### Which of the crystals that contain arsenic reaches a target maximum instantaneous d-shell moment

Which of 12 crystals that contain arsenic has a maximum instantaneous d-shell moment of 2.153 μB, within 0.100 μB? We calculate the maximum instantaneous d-shell moment candidate by candidate with PBEsol+DMFT in w2dynamics 1.1.5 on the bands of Quantum ESPRESSO 7.5. We take the crystal structures as relaxed with PBEsol and do not relax them again. The calculations assume a paramagnet at 600 K.

Before the search starts, we list the maximum lasting d-shell moment of each candidate from earlier calculations.

```
candidate  structure  max. lasting moment of a d shell (μB)
Fe3As          Pm-3n                                   1.61
SrVNiAs2       I-4m2                                   0.95
MnPbAsF       P4/nmm                                   4.33
Ru3As          Pm-3n                                   0.28
SrMnNiAs2      I-4m2                                   2.62
RhAsTe         P2_13                                   0.04
SrNiWAs2       I-4m2                                   0.05
SrTiNiAs2      I-4m2                                   0.07
CaMn2As2       P-3m1                                   2.89
Mn3As          Pm-3n                                   1.35
Fe2As2O7        C2/m                                   3.84
MoAs       NiAs type                                   0.11
```

Earlier results for crystals that contain arsenic show that those with a larger maximum lasting d-shell moment mostly have a larger maximum instantaneous d-shell moment. This guides the choice of the next candidate. The first candidate is RhAsTe, and its maximum instantaneous d-shell moment comes out as 1.158 μB. Too low. Next comes Fe3As, with a larger maximum lasting d-shell moment of 1.61 μB. We obtain 2.245 μB. This crystal is the one the search looks for, and the search ends after two runs.